For Si2GeN4 (R3m), we seek the biaxial strain in the (11-20) plane that brings the volume per atom to 9.36 Å³, allowing a deviation of 0.03 Å³. The values come from SevenNet calculations with SevenNet-0. Calculations are available at 0, +1.2, +2.4 and +3.6 % and at no other settings.

At 0 %, the starting point, the result is 9.05 Å³.

So far the result is too low. It is known that stretching a crystal usually gives it more volume, and this points the search toward +1.2 %. The value there is 9.21 Å³.

A linear estimate from the last two results puts the target near +2.3 %. The closest setting that can be used is +2.4 %, where the result is 9.38 Å³.

The target of 9.36 Å³ is thereby met within the tolerance, after three runs in all.